### Finding a crystal with a given minimum direct gap among crystals of space group R3

Which of 13 crystals of space group R3 has a minimum direct gap of 5.946 eV, within 0.200 eV? We calculate the minimum direct gap for one candidate at a time, with GLLB-SC in GPAW. The crystal structures come from an earlier relaxation with r2SCAN.

The mean atomic mass needs no new calculation. The table shows it for each candidate.

\begin{tabular}{lr}
\hline
candidate & mean atomic mass (u) \\
\hline
NaTi2BiO6 & 42.37 \\
YAl3O6 & 26.58 \\
MgCdGeSnO6 & 42.40 \\
ZnCdSi2O6 & 33.00 \\
Cd3Se2S & 87.87 \\
Zn2SiSnO6 & 37.35 \\
YSc2InO6 & 38.96 \\
Mg2TiGeO6 & 26.51 \\
ScGa2InO6 & 39.52 \\
Al2Se3 & 58.18 \\
Zn2GeSnO6 & 41.81 \\
ScInBi2O6 & 67.37 \\
MgHf2ZnO6 & 54.27 \\
\hline
\end{tabular}

Earlier results for crystals of space group R3 show that those with a higher mean atomic mass mostly have a smaller minimum direct gap. We use this to guide the choice. NaTi2BiO6 goes first. It gives 4.674 eV. Too low. ZnCdSi2O6 has a lower mean atomic mass, 33.00 u. Its result is 5.364 eV. Below the target. Next comes YAl3O6, with a lower mean atomic mass of 26.58 u. It gives 8.604 eV. The search ends here without a match. The results so far and the search rule place the wanted mean atomic mass between 26.58 u and 33.00 u. No untried candidate falls in that range. The closest result is that of ZnCdSi2O6, with 5.364 eV.